This search looks for the strain along [001] under uniaxial stress that brings the density of YRu2P2 (I4/mmm) to 7.625 g/cm³. A deviation of up to 0.009 g/cm³ is accepted. All runs use r2SCAN in VASP. Calculations could be carried out at -2, -1, 0, +1 and +2 % and at no other settings.

The starting point is 0 %. It gives 7.536 g/cm³. The result so far is too low. It is known that stretching a crystal usually lowers its density. The next run therefore uses -2 %. It gives 7.628 g/cm³. This is close enough to the target value of 7.625 g/cm³. The search therefore ends. By interpolation, the setting for exactly 7.625 g/cm³ is about -1.93 %.